Calculations with PBE in VASP 6.6.1 serve to find the share of Ge replaced by Sn that brings the lattice parameter a of Si7Ge (Cmm2) to 3.9051 Å, to within 0.0030 Å. Calculations are available only at 0, 33.3, 66.7 and 100 %, so the answer must be chosen from these settings.

At 100 %, the starting point, the result is 3.9517 Å. The opening run, at the outermost setting, returned a value that is too high. The remaining candidates all lie on one side of it, so 66.7 % follows, with a result of 3.9304 Å. From a linear estimate based on the last two runs, the target should lie near 27 %. The run at 33.3 %, the nearest available setting, gives 3.9071 Å. The result is within the tolerance, which ends the search after three runs.

For reference, the runs described above are listed below in the order of execution.

| share replaced (%) | a (Å) |
|---|---|
| 100 | 3.9517 |
| 66.7 | 3.9304 |
| 33.3 | 3.9071 |